Calculations with r2SCAN in the unnamed plane-wave code were made one candidate at a time to find which of 13 crystals that contain indium had a band gap of 0.41 eV, with a tolerance of 0.07 eV. The table below lists the mean nearest-neighbour distance of the candidates, taken from earlier calculations.

```
candidate            mean nearest-neighbour distance (Å)
InSn (I-4m2)                                       3.023
In2Ni2Au (P3m1)                                    2.573
In2CuAgTe4 (I-4)                                   2.674
AlGa2In2Sb5 (I-4m2)                                2.707
Li2In4Bi2SeS3 (C2)                                 2.566
AlGa2InSb4 (R3m)                                   2.679
AlGa3In2N6 (P31m)                                  1.949
Sc2GaIn2N5 (Cm)                                    2.209
Ga2In2Sb3As (R3m)                                  2.652
GaInBN3 (P3m1)                                     1.786
ScInN2 (P4/nmm)                                    2.242
La4InSnPb4 (P4/m)                                  3.165
In4As2PN (Cm)                                      2.385
```

In choosing among the candidates, use was made of earlier results for crystals that contain indium: those with a larger mean nearest-neighbour distance had mostly shown a smaller band gap.

For GaInBN3, the first candidate, the band gap was 1.23 eV. The result exceeded the target, and a candidate with a larger mean nearest-neighbour distance was chosen, ScInN2 at 2.242 Å. This gave 0.87 eV. A straight line through the last two results put the target at a mean nearest-neighbour distance of about 2.825 Å. Of the candidates left, AlGa2In2Sb5 came nearest, at 2.707 Å, and it gave 0.42 eV. With this, the crystal in question had been found, and the search concluded.